Data on CaMg3Se4 (Cm): pressure and the resulting density

Runs with HSEsol in VASP are used to find the pressure at which CaMg3Se4 (Cm) has a density of 3.65 g/cm³, to within 0.02 g/cm³. Calculations are available only at the following settings: 0, 1, 2 and 3 GPa.

A first calculation at 0 GPa gives 3.20 g/cm³. Because pressure raises the density, a value that is too low points the search towards 2 GPa, where the result is 3.59 g/cm³. The step was in the right direction but fell short. A run further on, at 3 GPa, yields 3.65 g/cm³. That is close enough to 3.65 g/cm³, and no further runs are made. In total three runs were needed.